## Searching crystals that contain lead for a target maximum zone-centre phonon frequency without LO shift

Which of 10 crystals that contain lead has a maximum zone-centre phonon frequency without LO shift of 739.2 cm⁻¹, within 20.0 cm⁻¹? Candidates are calculated one at a time with PBE using SIESTA.

The following values of the volume per atom were calculated earlier. There is one per candidate.

```
candidate,volume per atom (Å³)
SiPb3 (P6_3mc),37.7
ZnPbTeSe (P3m1),33.2
Li6ScPb (R-3m),19.8
SnPbBi2O6 (R-3),17.4
TiSnPb2O6 (I4/m),13.3
CdPbTe2 (C2/m),32.1
HgPb3Te4 (R3m),45.5
ZnPb2Se2S (I-4m2),33.6
Ca3CdPt3Pb (R-3m),23.7
NbCoPb (half-Heusler),18.7
```

Among crystals that contain lead, a larger volume per atom usually goes with a lower maximum zone-centre phonon frequency without LO shift. The search uses this to pick the next candidate.

First, SiPb3 is calculated. It gives 252.9 cm⁻¹.

The value is too low. The next crystal, TiSnPb2O6, has a smaller volume per atom of 13.3 Å³. The result is 733.1 cm⁻¹.

This crystal reaches 739.2 cm⁻¹ within the tolerance. The search stops here.